The aim is to find which of 13 crystals that contain arsenic has a band gap of 1.7 eV within 0.1 eV. Calculations with PBE+D3(BJ) in Quantum ESPRESSO treat the candidates one after the other. The geometries stem from an earlier relaxation at the PBEsol level.

The following table gives the known mean atomic mass of each candidate.

| candidate | structure | mean atomic mass (u) |
|---|---|---|
| CuAsC2O6 | R-3 | 26 |
| AlAsO4 | I-4 | 28 |
| ZnCdAsI | R3m | 95 |
| ZnGeAsP | P3m1 | 61 |
| Ga3As2P | Cm | 65 |
| GaInAsP | Pmn2_1 | 73 |
| Al2GaAs2P | P3m1 | 51 |
| K3As | Fm-3m | 48 |
| Al2AsP | P3m1 | 40 |
| GaInAs2 | R3m | 84 |
| Cd4AsPCl2 | P1 | 78 |
| Al3BiAs2 | I-4m2 | 73 |
| ZnPbAsP | P3m1 | 95 |

The choice of candidates follows a trend seen in earlier results for crystals that contain arsenic. In these, a higher mean atomic mass usually comes with a smaller band gap. ZnPbAsP comes first, with a calculated band gap of 0.0 eV. To bring the value up, we move to ZnGeAsP, which has a lower mean atomic mass (61 u). Its result is 0.0 eV. Since the result is too low, the next candidate has a lower mean atomic mass. AlAsO4 (28 u) gives 4.4 eV. From a straight line through the two most recent results, the target corresponds to a mean atomic mass of about 48 u. The closest remaining crystal is K3As (48 u), with a result of 0.7 eV. A linear estimate from the last two results places the target near a mean atomic mass of 43 u. The nearest remaining candidate, Al2AsP with 40 u, yields 1.7 eV. The calculation for Al2AsP gives 1.7 eV and thus meets the target.